Which pressure yields a volume per atom of 12.2 Å³ (within 0.1 Å³) for BaLiLaTeO6 (F-43m)? We answer with PBEsol calculations in the unnamed plane-wave code. Only 0, 4, 8 and 16 GPa are available as settings for the runs.

We begin with 0 GPa. The result is 12.6 Å³. We know that pressure lowers the volume per atom. With the current value too high, this points to 4 GPa, which yields 12.2 Å³. This matches the target 12.2 Å³ within the tolerance, so no further run is needed. The search uses two runs.